Find, with LDA in CP2K 2026.2, the biaxial strain in the (001) plane that gives PbSe (rock salt) a mean nearest-neighbour distance of 2.954 Å within 0.004 Å. The search is restricted to the settings -2.4, -1.6, -0.8 and 0 %.

Start at −0.8 %, which gives 2.977 Å.

Value too high. Since stretching a crystal usually moves its atoms apart, next: −2.4 %, giving 2.929 Å.

Drawing a straight line through the last two results gives roughly −1.57 %. The closest setting, −1.6 %, yields 2.953 Å.

The result is close enough to 2.954 Å, so the search is complete after three runs.

In order, the runs were as follows.

| strain (%) | mean nearest-neighbour distance (Å) |
|---|---|
| −0.8 | 2.977 |
| −2.4 | 2.929 |
| −1.6 | 2.953 |